We look among 10 crystals that contain gallium for an effective electron mass of 0.424 mₑ within 0.020 mₑ, calculating one candidate after another with r2SCAN in the unnamed code. Known band gaps of the candidates, from earlier calculations:

| candidate | band gap (eV) |
|---|---|
| Sc2GaInO6 (R3) | 3.96 |
| TaNbGa2O8 (I-42d) | 2.55 |
| ZnGa2Se4 (I-4) | 2.04 |
| GaAg2BSe3S (P1) | 1.56 |
| LuYSc8Ga2N12 (C2/m) | 0.54 |
| AlGa5N6 (P3m1) | 2.61 |
| ScGaN2O8 (P-4) | 4.45 |
| Ga2SiGeO7 (Cm) | 3.57 |
| Al2GaIn2N5 (R3m) | 1.09 |
| Ga4SbAsP2 (Amm2) | 0.45 |

The choice is guided by earlier results for crystals that contain gallium: a larger band gap mostly means a larger effective electron mass.

The first run, for AlGa5N6, gives 0.209 mₑ.

Below the target, so a larger band gap is needed: Ga2SiGeO7, at 3.57 eV, gives 0.348 mₑ.

The last two results, joined by a straight line, point to a band gap near 4.09 eV. Sc2GaInO6, at 3.96 eV, comes nearest and gives 0.436 mₑ.

This is the crystal sought. The search took three runs.